The band gap of crystals of space group Cm and the search for a set value

We have 13 crystals of space group Cm. We want one whose band gap is 3.4 eV, give or take 0.2 eV. The band gap comes from HSEsol calculations in the unnamed code, one crystal after another. Before these calculations, the structures had been relaxed with PBEsol. For every candidate, we already know the mean atomic mass:

```
candidate    mean atomic mass (u)
ZrNb2Pb3O9                     70
ScGa2BN4                       31
ZrTi2Pb3O9                     64
Sc2In2BN5                      40
AlGa3SbAs2P                    67
ScIn2BN4                       43
LaScTa2O8                      56
Al3In2As2P3                    55
Mg3HgTeS3                      62
MgCoHg2O4                      69
Al2InSb2As                     81
Al4SbAs2P                      51
ScAl3Ga2N6                     29
```

Earlier results for crystals of space group Cm show that a higher mean atomic mass mostly goes with a smaller band gap. This guides the choice.

The search begins with ScIn2BN4, which gives 1.5 eV.

Below the target. Next candidate: ScGa2BN4, with a lower mean atomic mass of 31 u. Result: 3.3 eV.

That matches the target. The search stops here.